# Steering TaGe2Sb (R3m) towards a target volume per atom through the biaxial strain in the (0001) plane

Calculations with r2SCAN, run in VASP, are used to find the biaxial strain in the (0001) plane that brings the volume per atom of TaGe2Sb (R3m) to 21.708 Å³, allowing 0.050 Å³ either way. The choice is limited, as the calculations can be carried out only at 0, +1, +2 and +3 %.

Starting at 0 %, we obtain 20.766 Å³.

At this point the value is too low. It is well established that stretching a crystal usually gives it more volume, so +2 % is the sensible next step. It gives 21.371 Å³.

If the last two results are joined by a straight line, the target lies at about +3.1 %. The nearest setting available, +3 %, gives 21.684 Å³.

The result is within the tolerance, so the search finishes after three runs.

For reference, all the runs are gathered in the table that follows, in the order they were made.

| strain (%) | volume per atom (Å³) |
|---|---|
| 0 | 20.766 |
| 2 | 21.371 |
| 3 | 21.684 |